### Selection of films with (010) faces with a given ionisation energy

Among 13 films with (010) faces, a crystal with an ionisation energy within 0.100 eV of 3.985 eV is sought. Each candidate is calculated in turn with RPBE, using VASP 6.6.1. The crystal structures were relaxed beforehand with PBEsol. The table below lists the band gap of each candidate from earlier calculations.

```json
[
  {"candidate": "Lu3InN4(010)", "crystal structure": "C2/m", "film": "8.3 Å", "band gap (eV)": 0.366},
  {"candidate": "Mg3ZnO4(010)", "crystal structure": "C2/m", "film": "7.5 Å", "band gap (eV)": 1.390},
  {"candidate": "Pb6SeS5(010)", "crystal structure": "C2/m", "film": "18.9 Å", "band gap (eV)": 0.162},
  {"candidate": "PbF2(010)", "crystal structure": "Pnma", "film": "5.8 Å", "band gap (eV)": 4.389},
  {"candidate": "ScAlGaN3(010)", "crystal structure": "Imm2", "film": "8.7 Å", "band gap (eV)": 1.980},
  {"candidate": "Ta3N5(010)", "crystal structure": "Cmcm", "film": "10.2 Å", "band gap (eV)": 1.351},
  {"candidate": "CaH2(010)", "crystal structure": "Pnma", "film": "3.5 Å", "band gap (eV)": 3.479},
  {"candidate": "YTaO4(010)", "crystal structure": "P2_1/c", "film": "9.9 Å", "band gap (eV)": 3.712},
  {"candidate": "ZnCdF4(010)", "crystal structure": "Cmmm", "film": "14.0 Å", "band gap (eV)": 2.876},
  {"candidate": "Ta2O5(010)", "crystal structure": "Cmmm", "film": "6.5 Å", "band gap (eV)": 2.012},
  {"candidate": "PtI2(010)", "crystal structure": "P2_1/c", "film": "17.0 Å", "band gap (eV)": 0.535},
  {"candidate": "Sc3In2N5(010)", "crystal structure": "Immm", "film": "6.9 Å", "band gap (eV)": 0.916},
  {"candidate": "PtGeO3(010)", "crystal structure": "Cc", "film": "17.6 Å", "band gap (eV)": 0.451}
]
```

For films with (010) faces, earlier results indicate that the ionisation energy is mostly higher where the band gap is larger. The choice of candidates follows this.

1. We start with Ta2O5(010), which gives 5.441 eV.
2. The value is too high, so we turn to PtGeO3(010), whose band gap is smaller at 0.451 eV. Its result is 5.630 eV.
3. PtGeO3(010) does not follow the expected trend: its result moved away from the target. Other factors besides the band gap matter, and further candidates are calculated. Being above the target, this calls for a smaller band gap. Pb6SeS5(010), at 0.162 eV, gives 4.005 eV.

This meets the target: Pb6SeS5(010), at 4.005 eV.